Target: a maximum zone-centre phonon frequency without LO shift of 269.4 cm⁻¹, within 8.0 cm⁻¹. The candidates are 14 crystals of space group P3m1. Their maximum zone-centre phonon frequency without LO shift is calculated one by one with Stillinger-Weber in LAMMPS.

For each candidate, the bulk modulus is known from previous calculations. The table collects these values.

```
candidate	bulk modulus (GPa)
ZnCd5Se4S2	58.23
Zn2Cd2TeSe2S	66.86
CdHg2Te3	42.38
Hg6SeS5	65.38
Zn2Cd2Te2SeS	57.89
ZnCdHgS3	76.99
ZnHg2S3	81.82
Cd2HgTe2S	47.65
Cd3HgTe2Se2	47.20
Cd3Hg3SeS5	62.84
Zn3HgTe4	49.49
Hg6Te2SeS3	52.85
Zn3Hg3Te5Se	48.75
Zn2CdHgTe4	48.25
```

Earlier results cover crystals of space group P3m1. In them, a higher maximum zone-centre phonon frequency without LO shift usually accompanies a higher bulk modulus. That trend guides which candidate comes next.

1. ZnCd5Se4S2 is calculated first. Its maximum zone-centre phonon frequency without LO shift is 370.6 cm⁻¹.
2. The result is too high. Next comes CdHg2Te3, with a lower bulk modulus of 42.38 GPa. Its value is 197.8 cm⁻¹.
3. The last two results suggest, on a straight line, a bulk modulus of about 48.95 GPa. The nearest candidate still open is Zn3Hg3Te5Se (48.75 GPa). Its result is 289.8 cm⁻¹.
4. A linear estimate from the last two results points to a bulk modulus near 47.34 GPa. The closest candidate left is Cd3HgTe2Se2, with 47.20 GPa. Its result is 245.5 cm⁻¹.
5. That is too low. The next candidate has a higher bulk modulus. It is Zn2CdHgTe4, with a bulk modulus of 48.25 GPa. It gives 268.5 cm⁻¹.

That is the crystal looked for. No further candidates are needed.